# Matching a target band gap within crystals of 5 elements

Question: which of 14 crystals of 5 elements has a band gap of 0.665 eV, within 0.090 eV? The band gap is calculated with PBE in GPAW, one candidate at a time.

From earlier calculations, the candidates have the following formation energies:

```
candidate       structure  formation energy (eV/atom)
MgMn6Al2GaAs3       P-6m2                     -0.1736
Ge3SnTe2SeS            Pm                     -0.1959
ZrHfTi2Cr2N6           C2                     -1.2467
Cs4CaSn2PbBr12     I4/mmm                     -1.5328
BaSrZrSnO6            I-4                     -2.7515
BaSrHfTiO6           Pmmm                     -3.1800
CsYCdTe2Se           Cmcm                     -1.1987
Zn4SiGeSn2O12          R3                     -1.6008
Mg2Cd2P2BrCl           C2                     -0.7445
Li2Ag2Sn2Sb3As       Fmm2                     -0.1617
KNaTaNbO6            Pmm2                     -2.5763
Ba2NaLiPd2H6        P-3m1                     -0.4292
ZrSi4Ge4SnC2         Pmm2                      0.2453
Ge8Sn4Te8SeS3        P3m1                     -0.1945
```

Among crystals of 5 elements, those whose formation energy is higher have mostly shown a smaller band gap in earlier results. The search uses this as a guide. First candidate: Ba2NaLiPd2H6, with a band gap of 1.294 eV. To come down, the next choice is ZrSi4Ge4SnC2, whose formation energy of 0.2453 eV/atom is higher. It gives 0.000 eV. A straight line through the last two results puts the target at a formation energy of about -0.1013 eV/atom. Of those left, Li2Ag2Sn2Sb3As comes nearest (-0.1617 eV/atom) and gives 0.000 eV. To go up, the next choice is Ge3SnTe2SeS, whose formation energy of -0.1959 eV/atom is lower. It gives 0.650 eV. This crystal is the one the search was looking for.